This search looks for the biaxial strain in the (0001) plane that gives Ga3InO6 (R3) a band gap of 2.269 eV ± 0.030 eV. The runs are made with PBEsol in Quantum ESPRESSO. Results can be obtained at -1.2, 0, +1.2 and +2.4 % only.

The search starts at 0 %. The result is 2.120 eV.

This is too low. One run does not show which way to go, so a second run follows at +2.4 %. It gives 1.746 eV.

A linear estimate from the last two runs puts the target at about -1.0 %. The closest setting on offer is -1.2 %. It gives 2.258 eV.

This is within the tolerance of the target. The search ends with three runs in total.